Which of 8 crystals of space group R3m has a minimum direct gap of 1.0 eV, within 0.1 eV? To answer this, the minimum direct gap is calculated for one candidate at a time with PBEsol in VASP. Listed below is the mean atomic mass of each candidate, known before the search.

```
candidate  mean atomic mass (u)
CsKNb2O6                  45.38
CdS                       72.23
InSiP                     57.96
Al4SbAs3                  56.81
ScAlIn2N4                 44.70
ZnInAsTe                  95.68
SrPbNF                    81.96
Zn8Se5S3                  63.38
```

Among crystals of space group R3m, a higher mean atomic mass has mostly gone with a smaller minimum direct gap in earlier results. The choice of candidate follows this.

For the first candidate, Zn8Se5S3, the minimum direct gap comes out as 1.3 eV. This is too high, so a crystal with a higher mean atomic mass comes next: CdS, whose mean atomic mass is 72.23 u. It gives 1.0 eV. This crystal is therefore the one sought, and the search ends.